At what biaxial strain in the (001) plane does ScNiBi (half-Heusler) reach a volume per atom of 19.11 Å³, to within 0.03 Å³? Calculations with PBEsol in VASP answer this. The set of possible runs is fixed: -2.4, -1.6, -0.8 and 0 %.

We start at 0 %, which gives 19.54 Å³.
As stretching a crystal usually gives it more volume, and the result so far is too high, -0.8 % is tried next. It yields 19.33 Å³.
Drawing a straight line through the last two results puts the target at roughly -1.64 %. We therefore run at -1.6 %, the closest setting available, and get 19.12 Å³.
The result lies within the tolerance, which ends the search after three runs.